# The density of states near the Fermi level of HfGe2 (Cmcm) as a function of thickness of a film with (001) faces

Calculations with PBEsol in SIESTA 5.4.2 were used to determine the thickness of a film with (001) faces for which HfGe2 (Cmcm) reaches a density of states near the Fermi level of 0.63 states/eV per atom, within 0.01 states/eV per atom. The geometries used here come from earlier relaxations with r2SCAN. The available runs are restricted to 3.8, 5.6, 7.5 and 9.4 Å, and intermediate settings were not computed.

Starting at 7.5 Å, we obtain 0.39 states/eV per atom. Since the value is too low and one run cannot tell which way to go, we checked 5.6 Å as well and found 0.51 states/eV per atom.

The last step helped but did not go far enough, so 3.8 Å, further along, came next and gave 0.64 states/eV per atom. With this the target of 0.63 states/eV per atom is met within the tolerance, and the search is complete.